We want to find the share of N replaced by O at which Ge3N4 (P6_3/m) has a maximum gap near the Fermi level of 1.542 eV, to within 0.060 eV. The calculations use PBE in CP2K 2026.2. The geometries come from an earlier relaxation with PBEsol. In this set of calculations, runs are possible at 0, 3.12, 6.25 and 12.5 % and nowhere in between.

Starting at 3.12 %, we obtain 1.835 eV. The value is too high, and one run alone does not show the direction, so we add a run at 6.25 %. Result: 1.584 eV. With 1.584 eV at 6.25 %, we have reached the target of 1.542 eV after two runs.